**Screening films with (10-10) faces by surface energy**

Which of 10 films with (10-10) faces has a surface energy of 1.32 J/m², within 0.04 J/m²? The surface energy is calculated with PBE in VASP, one candidate at a time.

Earlier calculations give the mean nearest-neighbour distance of each candidate, listed in the table below.

| candidate | crystal structure | film | mean nearest-neighbour distance (Å) |
|---|---|---|---|
| In3Ni2(10-10) | P-3m1 | 11.5 Å | 2.617 |
| InCd3(10-10) | R-3m | 5.8 Å | 2.918 |
| TiCuSn(10-10) | P6_3mc | 15.3 Å | 2.671 |
| AuPdSn2(10-10) | P-3m1 | 11.0 Å | 2.764 |
| In6Sb5P(10-10) | P-3m1 | 3.7 Å | 2.946 |
| SrMg2(10-10) | P6_3/mmc | 5.6 Å | 3.271 |
| MgZn5O6(10-10) | P31m | 9.9 Å | 1.949 |
| TaMoN2(10-10) | P-3m1 | 10.0 Å | 2.148 |
| ZnCo(10-10) | NiAs type | 6.8 Å | 2.453 |
| ZnGeN2(10-10) | R-3m | 3.5 Å | 1.925 |

The choice is guided by earlier results for films with (10-10) faces, where a lower surface energy is mostly found together with a larger mean nearest-neighbour distance.

The first candidate is TaMoN2(10-10), with a surface energy of 1.93 J/m².

That is too high, so the next candidate should have a larger mean nearest-neighbour distance: TiCuSn(10-10), with 2.671 Å. It gives 1.31 J/m².

Here the search ends, since this is the crystal we wanted.